Which of 12 crystals of two elements has a minimum direct gap of 2.40 eV, within 0.20 eV? The minimum direct gap is calculated for one candidate at a time, with HSE06 in VASP 6.6.1. These calculations start from structures relaxed with a different method, r2SCAN. The following table lists the candidates with their mean atomic mass, known beforehand.

```
candidate  structure  mean atomic mass (u)
ZrS2        P4_2/nmc                  51.8
Al2O3           Cmcm                  20.4
OsSb2           Pnnm                 144.6
RuSb2           Pnnm                 114.9
Ba3Ge4          Cmmm                 100.4
ZrO2        fluorite                  41.1
YN          P6_3/mmc                  51.5
TiO2            C2/m                  26.6
PbSe       rock salt                 143.1
CuF         wurtzite                  41.3
PtP2            Pa-3                  85.7
SiGe3            R3m                  61.5
```

Among crystals of two elements, a higher mean atomic mass mostly goes with a smaller minimum direct gap. This follows from earlier results and guides the search.

The search begins with PtP2. Its minimum direct gap is 2.10 eV.

Too low. A crystal with a lower mean atomic mass is next. SiGe3 has 61.5 u and gives 1.10 eV.

SiGe3 does not follow the rule of thumb. Its result lies further from the target, which shows that the mean atomic mass is not all that counts. The search continues. Since the value is too low, we move to a lower mean atomic mass. The candidate is TiO2 (26.6 u), which gives 4.48 eV.

A linear estimate from the last two results gives a mean atomic mass of about 48.1 u. The closest remaining candidate is YN, at 51.5 u. It gives 2.00 eV.

This is too low, so the next candidate has a lower mean atomic mass: CuF, with 41.3 u. It gives 2.33 eV.

This matches the target of 2.40 eV. The search stops with this crystal.